**Screening crystals of space group P6_3/mmc that contain silicon by their density**

This search asks which of 16 crystals of space group P6_3/mmc that contain silicon reaches a density of 8.590 g/cm³, within 0.500 g/cm³. We use PBEsol in VASP 6.6.1 and calculate one candidate at a time.

The mean atomic mass is already known for every candidate and is listed in the table below.

| candidate | mean atomic mass (u) |
|---|---|
| NiIrSi | 93.0 |
| VPtSi | 91.4 |
| CuSiB | 34.1 |
| Ni3Si | 51.0 |
| CoNiSi | 48.6 |
| OsSi | 109.2 |
| Co2Si | 48.7 |
| HfTiSi | 84.8 |
| V3Si | 45.2 |
| MnCoSi | 47.3 |
| Pt2Si | 139.4 |
| Ir2Si | 137.5 |
| Ti3SiC2 | 32.6 |
| TiSi | 38.0 |
| Nb4SiC3 | 54.5 |
| Ni2Si | 48.5 |

Our choice was guided by earlier results for crystals of space group P6_3/mmc that contain silicon, which show that those with a higher mean atomic mass mostly also have a higher density.

The first candidate is Nb4SiC3, and its density comes out as 7.344 g/cm³. We need to bring the value up, so the next crystal should have a higher mean atomic mass. We pick HfTiSi (84.8 u) and get 8.695 g/cm³. This is the crystal we were looking for, so the search ends here after two runs.